Which pressure gives In6Se7 (P2_1/m) a density of 6.55 g/cm³, within 0.02 g/cm³? This is determined with LDA in CP2K. The available settings are limited to 0, 1, 2 and 3 GPa.

First run at 0 GPa: 6.42 g/cm³. The current value is too low. It is known that pressure raises the density. The next setting is therefore 1 GPa, giving 6.56 g/cm³. The result is within the tolerance, and the search stops.